Search for the biaxial strain in the (0001) plane that gives Ti3AlC2 (P6_3/mmc) the wanted density

Calculations with PBEsol (VASP 6.6.1) were used to establish which biaxial strain in the (0001) plane brings the density of Ti3AlC2 (P6_3/mmc) to 4.328 g/cm³, with a tolerance of 0.010 g/cm³. Only the settings -3, -2, -1 and 0 % were accessible in the calculations.

The search begins at -3 %, where the result is 4.537 g/cm³.

Given that stretching a crystal usually lowers its density, and that the value so far is too high, the next setting is -1 %. It gives 4.398 g/cm³.

From a straight line through the two most recent results, the target should be met at roughly 0.0 %. At 0 %, the nearest available setting, the result is 4.332 g/cm³.

The result meets the target of 4.328 g/cm³ within the tolerance, which ends the search.